# The mean nearest-neighbour distance of MoTe2 (single layer) as a function of share of Te replaced by Se

The aim is to determine at which share of Te replaced by Se the mean nearest-neighbour distance of MoTe2 (single layer) reaches 2.7291 Å, within 0.0090 Å. This is addressed with calculations at the PBE level in GPAW. Calculations are available only at 0, 33.3, 66.7, 83.3 and 100 %.

Starting at 100 %, the calculation gives 2.5410 Å. A value that is too low at the very edge of the range leaves only one direction open. Accordingly, 66.7 % is tried next, with a result of 2.5845 Å. The result approached the target without reaching it, so the search continues in the same direction. At 33.3 % the value is 2.6269 Å. The last step moved the value in the right direction but not far enough. The next run is at 0 %, further along, and gives 2.7298 Å. This lies within the tolerance, and no further runs are required. Interpolated between the calculated points, exactly 2.7291 Å would be attained at about 0.2 %.